# Choice of pressure for a set mean nearest-neighbour distance of CoNiRuSi6 (P3m1)

The question is at which pressure the mean nearest-neighbour distance of CoNiRuSi6 (P3m1) reaches 2.3159 Å, within 0.0020 Å. Calculations with SevenNet-0 in SevenNet answer it. Runs are available only at the following settings: 0, 5, 10 and 15 GPa.

Run one is at 0 GPa. It gives 2.3325 Å.

The value so far is too high. It is known that pressure usually brings the atoms closer together. The next setting is chosen on the side this points to. That setting is 10 GPa. It gives 2.3033 Å.

A straight line through the last two runs reaches the target at about 5.7 GPa. The nearest available setting is 5 GPa. It gives 2.3157 Å.

This value counts as a match for the target of 2.3159 Å. The search ends here.

Every run is listed in the table that follows. The rows keep the order in which the runs were made.

<table>
<tr><th>pressure (GPa)</th><th>mean nearest-neighbour distance (Å)</th></tr>
<tr><td>0</td><td>2.3325</td></tr>
<tr><td>10</td><td>2.3033</td></tr>
<tr><td>5</td><td>2.3157</td></tr>
</table>